Finding the biaxial strain in the (001) plane that gives Mn3Ni8Pt (P4/mmm) the wanted maximum atomic spin moment

In this exercise, the biaxial strain in the (001) plane is varied until the maximum atomic spin moment of Mn3Ni8Pt (P4/mmm) lies within 0.01 μB of 3.36 μB. The maximum atomic spin moment is calculated with PBE in FLEUR. The settings that can be run are 0, +1.2, +2.4 and +3.6 %, and nothing in between.

Starting at +3.6 %, the result is 3.42 μB. Since the starting setting was an extreme one and its result came out too high, the search can only move in one direction. Trying +1.2 % gives 3.36 μB. This result lies within the tolerance, and the search ends here.